The aim is to set the share of S replaced by Se so that HfS2 (single layer) reaches a mean nearest-neighbour distance of 2.533 Å, to within 0.002 Å. Calculations with PBEsol in CP2K 2026.2 are used for this. The available settings are 0, 12.5, 62.5, 75 and 100 %. No others can be run.

The first run is at 75 %. It gives 2.606 Å. That is too high. One run cannot show which way to go, so we try a second setting, at 12.5 %. It gives 2.533 Å. That lies within the tolerance. The search is complete after two runs.